# Finding the share of N replaced by C that gives ZrN (rock salt) the wanted bulk modulus

Using PBEsol in the unnamed code, we look for the share of N replaced by C at which ZrN (rock salt) reaches a bulk modulus of 263.7 GPa, allowing 2.0 GPa either way. Only a fixed set of settings is available for runs, namely 0, 25, 50, 75 and 100 %.

The first run, at 50 %, gives 254.3 GPa. That falls short of the target. To see which way to go we need a second run, at 75 %, and it gives 245.9 GPa. A linear estimate based on the last two runs lands at about 22 %. The run at the nearest setting, 25 %, gives 262.7 GPa. The target of 263.7 GPa is met within the tolerance, and the search ends here.